We want the biaxial strain in the (100) plane at which LaVO4 (I4_1/amd) has a volume per atom of 14.66 Å³, to within 0.03 Å³. The runs below use LDA in CP2K 2026.2. For this question, the choice is limited to 0, +1, +2 and +3 %, since those are the only settings at which runs are possible.

We start at +3 %. This gives 15.28 Å³.
At this point the result is too high. It is known that stretching a crystal usually gives it more volume. Following that, the next run uses +1 %, and the value there is 14.86 Å³.
Drawing a straight line through the last two results, the target falls at about 0.0 %. The nearest setting we can use is 0 %. It gives 14.65 Å³.
That meets the target within the tolerance, which ends the search after three runs.